## GeBiSbSe4 (I-4m2): pressure needed for a given lattice parameter c

At which pressure does GeBiSbSe4 (I-4m2) have a lattice parameter c of 11.06 Å? Tolerance 0.02 Å. Runs use PBEsol in the unnamed plane-wave code. The available settings are 0, 1.5, 3, 4.5 and 6 GPa. Nothing in between can be run.

Run 1, at 0 GPa, gives 11.28 Å.

So far the value is too high. We know that pressure usually shortens the lattice parameters. That points to 3 GPa, which gives 11.07 Å.

This meets the target of 11.06 Å. Done after two runs.